The task is to find, among 11 crystals of space group Amm2, one whose formation energy is -2.585 eV/atom to within 0.090 eV/atom. Each candidate is calculated in turn with PBEsol in ABINIT 10.8.3. The following table gives the mean nearest-neighbour distance for each candidate, as obtained in earlier calculations.

```
candidate,mean nearest-neighbour distance (Å)
K2CuAuO4,2.0540
Cs2CuAuO4,2.1198
Al2Ga2AsP3,2.3746
Rb2CuAuO4,2.0869
Li8GeSnO8,1.8838
NaTa2AgO6,2.1265
Al3GaAsP3,2.3772
K2TaNbO6,2.1099
MgTa2O6,1.8647
TiSnPb2O6,2.0446
AlGa3AsP3,2.3696
```

We can use what is known about crystals of space group Amm2. In earlier results, those with a larger mean nearest-neighbour distance mostly had a higher formation energy, and we choose the next candidate accordingly.

For Rb2CuAuO4, our first candidate, the calculation gives -0.922 eV/atom.

The result is above the target, so the next candidate should have a smaller mean nearest-neighbour distance. We take MgTa2O6, whose mean nearest-neighbour distance is 1.8647 Å, and get -2.731 eV/atom.

Fitting a straight line through the last two points, we aim for a mean nearest-neighbour distance of about 1.8826 Å. That leads us to Li8GeSnO8 (1.8838 Å), which gives -1.959 eV/atom.

After three runs, the search ends without a match. The results so far, together with the rule that guided the search, place the wanted crystal at a mean nearest-neighbour distance between 1.8647 Å and 1.8838 Å, but none of the untried candidates falls in that range. The closest result was that of MgTa2O6, at -2.731 eV/atom.